The task is to find out at which share of Li replaced by Na the mean nearest-neighbour distance of Li3Sb (Fm-3m) equals 2.8255 Å, within 0.0200 Å, using calculations with HSE06 in VASP. We can only run the calculations at the following settings: 0, 33.3, 66.7, 83.3 and 100 %. Values in between are not available.

At 83.3 %, the first calculation gives 3.1948 Å. This value is above the target. With only one run, we cannot yet tell which direction helps, so we try 66.7 % next and get 3.1644 Å. Since the last step helped but fell short, the next run goes further, to 33.3 %. It gives 2.9435 Å. With a straight line through the two latest results, we expect the target near 15 %. The nearest setting we have is 0 %, and there we get 2.8207 Å. We have hit the target of 2.8255 Å closely enough, so no more runs are needed. In total the search took four runs.